RbHf2GaO6 (P4/mmm): pressure required for a target band gap

Question: at which pressure does the band gap of RbHf2GaO6 (P4/mmm) reach 1.57 eV, within 0.01 eV? Answered by calculations with PBEsol in CP2K 2026.2. Settings that can be run are limited to 0, 2.5, 5, 7.5 and 10 GPa.

Starting at 10 GPa, the result is 1.64 eV. The starting setting was the end of the available range, and its value was too high. The search can move in one direction only. Next: 7.5 GPa, giving 1.61 eV. A straight line through the last two runs reaches the target at about 4.2 GPa. Nearest available setting 5 GPa: 1.59 eV. Straight-line estimate: 2.5 GPa. Next run at the nearest available setting, 2.5 GPa. Result 1.57 eV. The target was 1.57 eV, and this result is within tolerance. Done.